The question addressed here is what thickness of a film with (110) faces gives CdSe (zinc blende) an electron affinity of 4.354 eV, within 0.030 eV. It is answered by a sequence of PBEsol calculations in GPAW. Calculations are available only at the following settings: 4.3, 6.5, 8.6 and 10.8 Å.

Starting at 10.8 Å, the value obtained is 4.444 eV.

At the extreme setting used first, the value was too high. This leaves only the settings on one side to be tried. The run at 8.6 Å gives 4.349 eV. This lies within the tolerance around the target of 4.354 eV, and the search ends after two runs.